## How the biaxial strain in the (110) plane sets the in-plane stress of Ga2Pt (antifluorite)

The task: find the biaxial strain in the (110) plane at which Ga2Pt (antifluorite) has an in-plane stress of −3.359 GPa, give or take 0.300 GPa. Calculations with LDA, run in VASP 6.6.1, will answer it. For this question, the allowed settings are -2, -1, +1 and +2 %. A run at any other setting is not possible.

To begin, a run at +2 % yields 1.892 GPa. So far the value is too high. Since more stretching needs more tensile stress, the next setting should lie on the side this points to, so we try −1 %. It gives −1.414 GPa. Next, we draw a straight line through the last two points. It meets the target near −2.8 %, so we run at −2 %, the closest setting, and get −3.159 GPa. This result is close enough to the target of −3.359 GPa, and the search stops here after three runs.